**Finding the biaxial strain in the (010) plane at which Ti2Al3Cu (Cm) has a desired strain normal to the plane**

This study addressed the biaxial strain in the (010) plane required for a strain normal to the plane of 1.456 % in Ti2Al3Cu (Cm), within 0.200 %. The strain normal to the plane was calculated with PBE using VASP. Only the settings -1.5, -0.75, +0.75 and +1.5 % were available for the calculations.

The first run, at +0.75 %, gave -0.739 %.

Because a crystal that is stretched in a plane usually gets thinner across it and the last result was too low, the search proceeded to -1.5 %. This run gave 1.560 %.

This value fell within the tolerance, so the search was concluded after two runs.